Target for this series: a volume per atom of 14.892 Å³ for Pd2Ge (P-62m), within 0.030 Å³, by adjusting the share of Pd replaced by Pt. Calculations are done with LDA in VASP 6.6.1. No settings other than 0, 16.7, 66.7, 83.3 and 100 % could be computed in this series.

The series began at 16.7 %, with a result of 14.478 Å³. The value falls short of the target, and one run alone does not indicate the direction. A second run at 0 % gave 14.407 Å³. That step increased the distance to the target. The search was therefore continued on the other side, at 83.3 %, giving 14.871 Å³. The result agrees with the target of 14.892 Å³ within the tolerance, so no further runs are needed. The search took three runs.

The table below records each of these runs in the sequence in which it was performed.

```
share replaced (%),volume per atom (Å³)
16.7,14.478
0,14.407
83.3,14.871
```